# Setting the pressure to obtain a given lattice parameter a for HfN (rock salt)

For HfN (rock salt), we search for the pressure that gives a lattice parameter a of 4.4794 Å, within 0.0020 Å, using PBEsol as implemented in VASP. We compute this quantity only at 0, 2, 4, 6 and 8 GPa.

The first run, at 0 GPa, gives 4.4904 Å.

With the current value too high, we turn to 4 GPa, because pressure usually shortens the lattice parameters. This run yields 4.4705 Å.

The straight line through the two most recent points crosses the target at roughly 2.2 GPa. Running at 2 GPa, as close as the settings allow, gives 4.4803 Å.

The result meets the tolerance, and no further runs are needed.